A target volume per atom of 12.09 Å³ for Nb3Mo3C4 (P4mm), within 0.02 Å³, is approached by varying the pressure, with each run computed using PBEsol in CP2K 2026.2. The accessible settings were limited to 0, 2.5, 5 and 7.5 GPa, and no intermediate values were considered.

A value of 12.20 Å³ results from the initial calculation at 0 GPa.

Because pressure lowers the volume per atom and the current value was too high, 2.5 GPa was chosen for the next run, giving 12.10 Å³. This result is within the tolerance, so the search was concluded.